# The volume per atom of AlB3N4 (C2/m) as a function of the pressure

Using PBE+D3(BJ) in VASP, we seek the pressure for which the volume per atom of AlB3N4 (C2/m) comes to 9.01 Å³, allowing a tolerance of 0.06 Å³. Runs were possible at 0, 2, 4 and 6 GPa and at no other settings, which limits the question to these points.

A first calculation at 4 GPa gives 8.89 Å³. The value so far was too low. Because pressure lowers the volume per atom, the next run used 2 GPa, which gave 9.18 Å³. The target of 9.01 Å³ falls between the results for 2 GPa and 4 GPa, and since no setting lies between these two, the search stops here without success. Of the pair, 4 GPa comes closest, at 8.89 Å³. A linear estimate between the two gives about 3.2 GPa.